# Volume per atom of Ni (bcc) and the pressure required for a given value

Which pressure gives Ni (bcc) a volume per atom of 9.668 Å³, to a tolerance of 0.020 Å³? Runs with LDA in Quantum ESPRESSO settle the question. Only the settings 0, 2.5, 5 and 10 GPa may be used for the runs.

The search begins at 0 GPa, which gives 10.027 Å³. The value so far is too high. Since pressure lowers the volume per atom, the next setting is 5 GPa, which gives 9.847 Å³. A straight line through the last two runs reaches the target at about 10.0 GPa. The nearest available setting, 10 GPa, gives 9.680 Å³. The result meets the target within the tolerance, and the search stops here, after three runs.